This problem asks for the pressure that brings the Fermi velocity of LaC2 (I4/mmm) to 8.042 ×10⁵ m/s, within 0.030 ×10⁵ m/s. Each run is a PBEsol calculation in VASP 6.6.1. Only the settings 0, 4, 8 and 12 GPa are available for the runs.

A first run is made at 0 GPa. It gives 7.478 ×10⁵ m/s.

The first run, at the extreme setting, gave a value that was too low, which leaves only one direction open. The run at 4 GPa comes next and yields 7.698 ×10⁵ m/s.

Taking the last two runs and assuming a straight line, the target is expected near 10.3 GPa. The nearest possible setting is 12 GPa, and it gives 8.046 ×10⁵ m/s.

This lies within the tolerance of the target value, and no further runs are needed.